The aim was to find the pressure for which NiPt (P4/mmm) has a lattice parameter a of 2.7021 Å, to a tolerance of 0.0020 Å. Calculations were carried out with SevenNet-0 in SevenNet 0.13.0. Runs are available at 0, 4, 8 and 16 GPa and at no other settings.

We began at 0 GPa, which yielded 2.7185 Å. The current result was too high, and given that pressure usually shortens the lattice parameters, the appropriate next setting was 8 GPa. This run returned 2.6907 Å. From a linear estimate through the last two runs, the target should be reached at roughly 4.7 GPa. At 4 GPa, the closest accessible setting, the value was 2.7035 Å. This meets the target: at 4 GPa, the value is 2.7035 Å, reached after three runs.